The aim is to identify, from 13 crystals of two elements, a crystal whose shear modulus equals 87 GPa with a tolerance of 5 GPa. Candidates are calculated one after another with MACE-MPA-0+D3(BJ) in MACE. Earlier calculations provide the mean nearest-neighbour distance for every candidate, as summarised in the following table.

| candidate | structure | mean nearest-neighbour distance (Å) |
|---|---|---|
| ZnTe | P6_222 | 2.67 |
| InTe | P6_3/mmc | 2.81 |
| GaS | R-3m | 2.34 |
| CdSe | zinc blende | 2.66 |
| GeO2 | rutile | 1.89 |
| HgSe | wurtzite | 2.68 |
| AgCl | wurtzite | 2.58 |
| GaAs | zinc blende | 2.46 |
| SiO2 | rutile | 1.77 |
| SnO2 | rutile | 2.07 |
| AlN | wurtzite | 1.89 |
| ZrSe2 | CdI2 type | 2.69 |
| InAs | zinc blende | 2.65 |

In the case of crystals of two elements, earlier work shows that a larger mean nearest-neighbour distance is largely associated with a lower shear modulus, and the search is steered accordingly.

For the first candidate, InTe, the calculated shear modulus is 12 GPa. With the value too low, a smaller mean nearest-neighbour distance is sought, and GaS (2.34 Å) is selected. It returns 25 GPa. The result is below the target, so SnO2, with a smaller mean nearest-neighbour distance of 2.07 Å, is calculated next and gives 86 GPa. This crystal thus satisfies the target, and the search ends after three runs in total.